The aim is to find the biaxial strain in the (001) plane at which the mean nearest-neighbour distance of InP (zinc blende) reaches 2.535 Å, within 0.002 Å. This is determined with PBE+D3(BJ) calculations in CP2K. Runs are available at -3, -1.5, 0, +1.5 and +3 % and at no intermediate or further settings.

Starting at 0 %, the calculated value is 2.557 Å. The result so far is too high. Since stretching a crystal usually moves its atoms apart, the next run used -1.5 %, which gave 2.546 Å. A straight line through the last two runs reaches the target at about -3.0 %. The nearest available setting is -3 %, which gives 2.535 Å. Since this is close enough to 2.535 Å, the search is complete.

For reference, the runs described above are collected in the table below in the order in which they were made.

```
strain (%)  mean nearest-neighbour distance (Å)
0                                         2.557
-1.5                                      2.546
-3                                        2.535
```